Using PBEsol+D3(BJ) in the unnamed code, the biaxial strain in the (0001) plane was adjusted from run to run to bring the minimum direct gap of Ga4As3P (R3m) to 0.285 eV, within 0.010 eV. Before these calculations, all geometries had been optimised using PBE. The available settings are limited to -0.5, 0, +0.5 and +1 %.

At -0.5 %, the starting point, the result is 0.385 eV. The first run used a setting at one end of the available range, and its value was too high. Only settings on one side therefore remain, and the next is 0 %, which gives 0.347 eV.

A straight line through the last two runs reaches the target at about +0.82 %. The nearest available setting is +1 %, which gives 0.255 eV. Drawing a straight line through the last two results puts the target near +0.67 %. At +0.5 %, the nearest setting available, the value is 0.307 eV. The search ends without a match. The target of 0.285 eV lies between the results for +0.5 % and +1 %, which are neighbours among the available settings, yet both are outside the tolerance. +0.5 % comes closest with 0.307 eV. Interpolating linearly gives roughly +0.71 %.